Calculations with PBEsol in VASP are used to find at which biaxial strain in the (001) plane the volume per atom of Cs2BrCl (P4/mmm) comes to 37.930 Å³, within 0.200 Å³. Runs could be performed at -3, -1.5, 0, +1.5 and +3 % and at no other settings.

To begin with, a run at 0 % gives 36.147 Å³. The value so far was too low. Since stretching a crystal usually gives it more volume, the next run moved to +3 %, which gave 37.856 Å³. The result falls within the tolerance, which concluded the search.